# Screening films that contain scandium for a target electron affinity

We look among 11 films that contain scandium for one with an electron affinity of 3.03 eV, within 0.09 eV. Each candidate is calculated separately with LDA in VASP.

Previous calculations have already given the mean nearest-neighbour distance of all candidates, summarised below.

```json
[
  {"candidate": "ScAlN2(10-10)", "crystal structure": "R-3m", "film": "3.5 Å", "mean nearest-neighbour distance (Å)": 1.9351},
  {"candidate": "Sc3Ga2N5(100)", "crystal structure": "C2/m", "film": "13.9 Å", "mean nearest-neighbour distance (Å)": 2.0572},
  {"candidate": "ScTaO4(001)", "crystal structure": "P2/c", "film": "7.6 Å", "mean nearest-neighbour distance (Å)": 1.9147},
  {"candidate": "Sc2GeTe2Se2(100)", "crystal structure": "Imm2", "film": "8.3 Å", "mean nearest-neighbour distance (Å)": 2.6393},
  {"candidate": "ScIn3Te2S2(100)", "crystal structure": "–", "film": "8 Å, S at the surface", "mean nearest-neighbour distance (Å)": 2.7409},
  {"candidate": "LaYSc2O6(010)", "crystal structure": "Cm", "film": "6.8 Å", "mean nearest-neighbour distance (Å)": 2.0324},
  {"candidate": "ScNbCo2Sb2(11-20)", "crystal structure": "R3m", "film": "8.3 Å", "mean nearest-neighbour distance (Å)": 2.4336},
  {"candidate": "CsSc3Au2Te6(110)", "crystal structure": "C2/m", "film": "4.0 Å", "mean nearest-neighbour distance (Å)": 2.7827},
  {"candidate": "ScAlCu2O4(11-20)", "crystal structure": "P-3m1", "film": "4.5 Å", "mean nearest-neighbour distance (Å)": 1.8218},
  {"candidate": "LuScAl2N4(110)", "crystal structure": "–", "film": "8 Å, Lu at the surface", "mean nearest-neighbour distance (Å)": 2.0416},
  {"candidate": "ScInN2(110)", "crystal structure": "P4/mmm", "film": "9.0 Å", "mean nearest-neighbour distance (Å)": 2.1974}
]
```

Previous results for films that contain scandium indicate that the electron affinity is mostly larger when the mean nearest-neighbour distance is larger. That helps us choose among the candidates. The first candidate is Sc2GeTe2Se2(100), and its electron affinity comes out as 4.34 eV. That is too high, so the next candidate has a smaller mean nearest-neighbour distance: ScInN2(110), with 2.1974 Å. It gives 3.91 eV. The value exceeds the target, so ScTaO4(001), with a smaller mean nearest-neighbour distance of 1.9147 Å, comes next and gives 3.88 eV. The value exceeds the target. Next is ScAlCu2O4(11-20), with a smaller mean nearest-neighbour distance, namely 1.8218 Å. The calculation gives 3.07 eV. The search ends here, since this is the crystal we wanted.